### Finding the pressure at which NaHf2BiO6 (P4/mmm) reaches a target lattice parameter a

We want a lattice parameter a of 3.9079 Å for NaHf2BiO6 (P4/mmm), within 0.0070 Å. The setting to change is the pressure. All runs are PET-OMAD-S calculations in UPET. The choice is limited to 0, 5, 10 and 20 GPa. A run at a setting in between is not possible.

At 10 GPa, the first run gives 3.9733 Å.

With the value too high, and knowing that pressure usually shortens the lattice parameters, we choose 20 GPa. This run gives 3.9100 Å. The value matches 3.9079 Å within the tolerance, and no further run is needed.